For ZrWSe5 (I4mm), we look for the pressure that gives a density of 3.8 g/cm³ (within 0.1 g/cm³). Calculations with MACE-MPA-0 in MACE will tell us. Runs are possible at 0, 1.5, 3 and 6 GPa, and at no other setting.

We start at 6 GPa. The result is 6.0 g/cm³. Physics tells us that pressure raises the density. The value is too high, so we step to 1.5 GPa. The result is 4.0 g/cm³. That step helped, but not enough. We take the next one in the same direction, to 0 GPa. It returns 3.8 g/cm³. This is within the tolerance, and the search ends. In total we made three runs.